Elastic constant C33 across crystals that contain strontium: finding a crystal with a set value

The task is to find, among 14 crystals that contain strontium, a crystal whose elastic constant C33 is 178.4 GPa within 9.0 GPa. Each candidate is computed in turn with PBE in VASP. Before starting, we collect the formation energy of each candidate from earlier calculations in a table.

| candidate | formation energy (eV/atom) |
|---|---|
| SrLi4S2Br2 (P4/mmm) | −1.5498 |
| KSrI3 (P4/mbm) | −1.7001 |
| SrGa2P2 (P6_3/mmc) | −0.6661 |
| Sr2PH (P4/mmm) | −0.8151 |
| BaSr2TiSn2O9 (P-3m1) | −2.5056 |
| Sr3LiTaO6 (R-3c) | −2.8425 |
| Sr2CaO3 (P-3m1) | −2.7918 |
| SrLiN (P4_2/mmc) | −0.5156 |
| K5Sr2P3 (I4/mmm) | −0.4965 |
| Sr4As2O (I4/mmm) | −1.6111 |
| SrHgN (P4_2/mmc) | −0.0642 |
| SrNbAsO6 (P312) | −2.2890 |
| SrCaGe2O6 (P4/mmm) | −2.1736 |
| SrGa2Pd2 (I4/mmm) | −0.6970 |

To guide the choice, we use a trend from earlier results for crystals that contain strontium: those with a higher formation energy mostly have a lower elastic constant C33.

For SrLiN, the first candidate, the result is 107.2 GPa. Too low, then. Next is SrLi4S2Br2, whose formation energy of −1.5498 eV/atom is lower, and it yields 42.7 GPa. Here the rule of thumb fails: SrLi4S2Br2 lies further from the target, so more than formation energy matters. The search proceeds. As the value falls short of the target, the next candidate should have a lower formation energy. This is Sr2CaO3, at −2.7918 eV/atom, which gives 171.8 GPa. That result matches the target of 178.4 GPa, and the search stops after three runs.